Which of 8 crystals that contain lead reaches a minimum direct gap of 1.101 eV, within 0.060 eV? Each candidate is calculated in turn with r2SCAN+rVV10 in VASP. Already known for each candidate is the mean atomic mass, listed as follows.

| candidate | structure | mean atomic mass (u) |
|---|---|---|
| BePbS2 | P-6m2 | 70.1 |
| MgPbS2 | R3m | 73.9 |
| SnPbBr4 | R-3m | 107.6 |
| SnPbO3 | cubic perovskite | 74.8 |
| GePbO2 | P4mm | 78.0 |
| PbO | Pmn2_1 | 111.6 |
| Pb4Se3S | P4/mmm | 137.2 |
| HgPbS2 | P-4m2 | 118.0 |

Earlier results for crystals that contain lead show that those with a higher mean atomic mass mostly have a smaller minimum direct gap. The choice of candidate follows this rule. Starting with GePbO2, the result is 2.269 eV. Since the result lies above the target, the next candidate should have a higher mean atomic mass. The choice is PbO (111.6 u), giving 2.245 eV. Since the result is too high, Pb4Se3S is taken next, with its higher mean atomic mass of 137.2 u. It gives 0.524 eV. Since the result is too low, HgPbS2 (P-4m2) is taken next, with its lower mean atomic mass of 118.0 u. It gives 1.196 eV. The search ends here. Its guiding rule and the values found so far require a mean atomic mass between 118.0 u and 137.2 u, a range that none of the untried candidates occupies. The closest value, 1.196 eV, was found for HgPbS2 (P-4m2).